Using PBEsol in Quantum ESPRESSO, I looked for the strain along [110] under uniaxial stress at which the mean nearest-neighbour distance of GaBAs2 (P-4m2) equals 2.2099 Å to within 0.0005 Å. The settings available to me were limited to -3.6, -2.4, -1.2 and 0 %.

The first calculation, at -2.4 %, comes out at 2.2027 Å. So far the value was too low. It is well established that stretching a crystal usually moves its atoms apart, so the next setting to try was -1.2 %, and it gave 2.2065 Å. A straight line through the last two runs reaches the target at about -0.1 %. The nearest setting available is 0 %, and it gives 2.2096 Å. This is within the tolerance, so the search is over.